**Search for a target elastic constant C13 among crystals that contain tin**

Question: which of the 10 crystals that contain tin has an elastic constant C13 of 33.3 GPa, within 2.0 GPa? I calculate the elastic constant C13 with PET-OMat-S+D3(BJ) in UPET, one candidate at a time.

The mean nearest-neighbour distance of every candidate is known from earlier calculations. I list them here.

```
candidate,mean nearest-neighbour distance (Å)
VSnS4 (P3m1),2.4687
MgSn2I3Br3 (P-31m),2.8614
SnPbI6 (R3),2.9468
Cs2SnPbCl6 (P4/m),2.9659
SiSnC2 (P3m1),1.9726
Li2CdSnS4 (I-42m),2.4050
Sn3SeS5 (R3),2.5932
ZrHfSnS6 (P3m1),2.5580
SnSe2 (CdI2 type),2.7327
SiGeSn4C4 (I-4),2.0973
```

Among crystals that contain tin, a larger mean nearest-neighbour distance has mostly gone with a lower elastic constant C13 in earlier results, so I let the mean nearest-neighbour distance guide my choice.

The first crystal I calculate is SiGeSn4C4, with an elastic constant C13 of 76.9 GPa. The result is too high. Next is SnSe2, with a mean nearest-neighbour distance of 2.7327 Å, which is larger. It gives 18.6 GPa. The linear estimate from the last two results is a mean nearest-neighbour distance of roughly 2.5725 Å. The closest remaining candidate is ZrHfSnS6, at 2.5580 Å. Result: 10.8 GPa. The result for ZrHfSnS6 moved away from the target, against the rule of thumb, so mean nearest-neighbour distance is not all that counts. I carry on. Since the value is too low, I pick Li2CdSnS4, whose mean nearest-neighbour distance is smaller at 2.4050 Å. Result: 34.1 GPa. This crystal meets the target of 33.3 GPa, and the search is over.